# Following the volume per atom of Cd3Te2Se (Imm2) as the pressure changes, up to the target value

The question here is at which pressure the volume per atom of Cd3Te2Se (Imm2) reaches 31.4 Å³, within 0.3 Å³, and we answer it with PBEsol calculations in VASP. What we have to work with is a fixed set of settings, namely 0, 2, 4 and 8 GPa.

Our opening run at 0 GPa yields 32.1 Å³. What we have so far is too high. Physics helps here: pressure lowers the volume per atom. Following that, the next setting is 4 GPa, and it gives 29.8 Å³. Drawing a straight line through the last two points puts the target near 1.2 GPa, so we go to 2 GPa, the closest available setting, and get 30.8 Å³. So 0 GPa and 2 GPa sit next to each other in the list of settings, and the target, 31.4 Å³, falls between their results, yet neither is close enough. The best we can do is 2 GPa, which gives 30.8 Å³. Drawing a straight line between the two results, the target would be reached at about 1.1 GPa.